A computational search of crystals of space group R-3m for a specified density

The density is to be calculated, candidate by candidate, for 10 crystals of space group R-3m until one matches 5.25 g/cm³ within 0.20 g/cm³. All runs use PW91 in GPAW 26.7.0.

The mean atomic mass of each candidate is already known and listed below.

| candidate | mean atomic mass (u) |
|---|---|
| TlBiS2 | 119.4 |
| ZrTaSi2 | 82.1 |
| AlIn | 70.9 |
| Rb4PdPtF12 | 48.4 |
| MgZnO2 | 30.4 |
| KBiS2 | 78.0 |
| LiCuCl2 | 35.3 |
| RbLuSe2 | 104.6 |
| MgAl | 25.6 |
| Mg6As3P | 40.2 |

Earlier results for crystals of space group R-3m show that a higher mean atomic mass mostly goes with a higher density, which guides the choice of candidates. For Rb4PdPtF12, the first candidate, the density comes out as 4.27 g/cm³. The result falls short of the target. We turn to AlIn, whose mean atomic mass is higher at 70.9 u, and obtain 5.29 g/cm³. After two runs, this crystal is identified as the one sought.